Which of 14 crystals that contain aluminium has a Young's modulus of 188.2 GPa, to within 7.0 GPa? We calculate the Young's modulus with EAM in LAMMPS 22 Jul 2025, one candidate at a time.

We start from values of volume per atom that were already calculated for every candidate:

\begin{tabular}{lrr}
\hline
candidate & structure & volume per atom (Å³) \\
\hline
AlCoPt & half-Heusler & 15.471 \\
Al2Cu4Pt & R3m & 13.443 \\
Al3Ag & I4/mmm & 16.715 \\
ZrAlAg & Imma & 18.610 \\
Al3Cu3Ag & R3m & 14.876 \\
AlPtMo6 & P-4m2 & 16.233 \\
AlPt3 & Cu3Au type & 15.011 \\
Al6Ag & C2/m & 16.669 \\
TaAl10W & P312 & 16.850 \\
Al2Co5Pt & R-3m & 12.278 \\
AlFeCu3Pd3 & P-4m2 & 13.687 \\
Al2CoNi & I4/mmm & 11.518 \\
AlAg7 & Fm-3m & 16.959 \\
Ti2AlCu & P3m1 & 16.330 \\
\hline
\end{tabular}

Earlier results for crystals that contain aluminium show that those with a larger volume per atom mostly have a lower Young's modulus. We use this to guide the choice.

The search opens with AlAg7. Its Young's modulus is 82.4 GPa. Too low, then, and so the next candidate should have a smaller volume per atom. We take Al2Cu4Pt (13.443 Å³) and find 84.4 GPa. This is too low, so we turn to a crystal with a smaller volume per atom: Al2CoNi, whose volume per atom is 11.518 Å³. It gives 226.0 GPa. A straight line through the last two results puts the target at a volume per atom of about 12.032 Å³. Among the crystals left, Al2Co5Pt comes nearest, with 12.278 Å³, and it gives 146.6 GPa. After four runs, the search ends without a match. Taken together, the results so far and the rule that guided the search place the wanted crystal at a volume per atom between 11.518 Å³ and 12.278 Å³, yet none of the untried candidates falls in that range. The closest result was that of Al2CoNi, at 226.0 GPa.